Finding a wanted transverse speed of sound among crystals with the half-Heusler structure

The search covers 8 crystals with the half-Heusler structure. The goal is a transverse speed of sound of 2.641 km/s within 0.070 km/s, calculated for each candidate in turn with HSE06 in the unnamed code. For each candidate we already know the volume per atom from previous calculations, as the table shows.

```json
[
  {"candidate": "PtRhSi", "volume per atom (Å³)": 14.620},
  {"candidate": "InAuSn", "volume per atom (Å³)": 24.468},
  {"candidate": "ZrNiGe", "volume per atom (Å³)": 16.619},
  {"candidate": "InCuSn", "volume per atom (Å³)": 21.774},
  {"candidate": "InNiSn", "volume per atom (Å³)": 19.475},
  {"candidate": "CoPtSi", "volume per atom (Å³)": 13.440},
  {"candidate": "TiNiGe", "volume per atom (Å³)": 14.666},
  {"candidate": "TiPtGe", "volume per atom (Å³)": 17.375}
]
```

Past results for crystals with the half-Heusler structure guide the search. In these crystals a larger volume per atom mostly means a lower transverse speed of sound.

For ZrNiGe, the first candidate, you obtain 3.501 km/s.

Since the value exceeds the target, InCuSn comes next, with a larger volume per atom of 21.774 Å³. It gives 1.815 km/s.

A straight line through the two latest results reaches the target at a volume per atom of about 19.248 Å³. The best match left is InNiSn (19.475 Å³), and it yields 2.317 km/s.

A linear estimate from the last two results points to a volume per atom near 17.991 Å³. The closest remaining candidate is TiPtGe (17.375 Å³), which yields 2.683 km/s.

The value is close enough to 2.641 km/s, so this crystal is the answer.